Sought is the biaxial strain in the (0001) plane at which SiC (P-6m2) has a volume per atom of 13.677 Å³, within 0.020 Å³. Calculations with rev-vdW-DF2 in Quantum ESPRESSO are used. The settings available for runs are limited to -1.5, -1, -0.5 and 0 %.

The calculation at 0 % yields 13.786 Å³. It is known that stretching a crystal usually gives it more volume. With the current value too high, −0.5 % was therefore chosen next, and 13.669 Å³ was obtained.

This is within the tolerance, and the search ends. Interpolation between the runs places exactly 13.677 Å³ at about −0.466 %.